Among 9 crystals of three elements, one with a minimum direct gap of 4.0 eV, within 0.1 eV, is wanted. The calculations are done with PBE+D2 in Quantum ESPRESSO 7.5, candidate by candidate. For the structure relaxation, PBEsol was used, which is not the method behind the values shown here.

The following table shows the known mean atomic mass of each candidate.

```
candidate        mean atomic mass (u)
MgZnO2 (Cm)                      30.4
LiNbO3 (R-3)                     29.6
Al4GaP5 (Imm2)                   33.3
InAlN2 (R3m)                     42.5
MgZnO2 (Pmc2_1)                  30.4
MgTiO3 (R-3)                     24.0
VCu3Te4 (P-43m)                  94.0
Y5AlN6 (P31m)                    46.3
Ga3AsP2 (Imm2)                   57.7
```

Among crystals of three elements, earlier results suggest that the minimum direct gap is mostly smaller when the mean atomic mass is higher. The search makes use of this trend.

The search starts with InAlN2, which gives 0.6 eV. Too low. The next choice is LiNbO3, with a lower mean atomic mass of 29.6 u, and it yields 4.0 eV. The search ends here, as this crystal matches what we were looking for.